One of 13 crystals that contain calcium is wanted whose band gap is 1.704 eV within 0.200 eV. The band gap comes from PBEsol+D3 runs in GPAW, one crystal per run.

For every candidate, the mean nearest-neighbour distance is already available from previous calculations and is listed below.

| candidate | mean nearest-neighbour distance (Å) |
|---|---|
| CaSn2PbO6 (P4/mmm) | 2.1780 |
| CaAl2 (cubic Laves) | 2.9520 |
| CaAl2Si2 (P-3m1) | 2.5927 |
| Ca6GeSnO2 (Fm-3m) | 2.5432 |
| CaLi2GeO4 (I-42m) | 1.8994 |
| CaCl2 (Pnnm) | 2.7002 |
| BaCaSn2O6 (P4/mmm) | 2.1908 |
| CaSO4 (F-43m) | 1.5984 |
| CaCuP (P6_3/mmc) | 2.5205 |
| CaCuAs (P6_3/mmc) | 2.6012 |
| Ca3GeO (Pm-3m) | 2.5155 |
| CaSnO3 (R-3) | 2.0971 |
| CaHF (P4/nmm) | 2.3251 |

The mean nearest-neighbour distance serves as a guide here, since earlier results for crystals that contain calcium show that a larger mean nearest-neighbour distance mostly comes with a smaller band gap. Starting with Ca6GeSnO2, the band gap comes out at 0.000 eV. The value falls short of the target, so the next candidate has a smaller mean nearest-neighbour distance. BaCaSn2O6, at 2.1908 Å, gives 1.429 eV. A straight line through the last two results puts the target at a mean nearest-neighbour distance of about 2.1230 Å. Nearest among the rest is CaSnO3 (2.0971 Å), which gives 3.180 eV. A straight line through the last two results gives a target mean nearest-neighbour distance of about 2.1761 Å. CaSn2PbO6, at 2.1780 Å, is the closest one left and yields 1.785 eV. This crystal is the one sought, and the search ends here.